Searching crystals of three elements for a target effective hole mass

Which of 9 crystals of three elements has an effective hole mass of 1.985 mₑ, within 0.070 mₑ? The effective hole mass is calculated for one candidate at a time. The calculations use r2SCAN in VASP 6.6.1. The crystal structures were relaxed beforehand with PBE.

The minimum direct gap of every candidate is known from earlier calculations. Here they are.

| candidate | structure | minimum direct gap (eV) |
|---|---|---|
| InB3N4 | P-6m2 | 0.4 |
| SiGe3O8 | C2 | 4.3 |
| AlAsO3 | R3m | 4.9 |
| Al3InN4 | P3m1 | 1.7 |
| ScTaO4 | P-4m2 | 3.3 |
| MgZn3O4 | P3m1 | 1.5 |
| AlIn3As4 | P-43m | 0.5 |
| Zn4HgS5 | R3m | 1.2 |
| AlGa4P5 | R3m | 2.1 |

Earlier results cover crystals of three elements. In them, the effective hole mass is mostly larger where the minimum direct gap is larger. This helps decide which candidate to try.

The search begins with Al3InN4. The effective hole mass is 0.744 mₑ. That is too low. So the next crystal should have a larger minimum direct gap. The choice is SiGe3O8, with a minimum direct gap of 4.3 eV. It gives 2.932 mₑ. A linear estimate from the last two results gives a minimum direct gap of about 3.2 eV. ScTaO4 is nearest among those left. Its minimum direct gap is 3.3 eV, and it gives 1.287 mₑ. The search ends here without a match. The results so far and the guiding rule place the wanted minimum direct gap between 3.3 eV and 4.3 eV. No untried candidate falls in that range. The closest result came from ScTaO4, with 1.287 mₑ.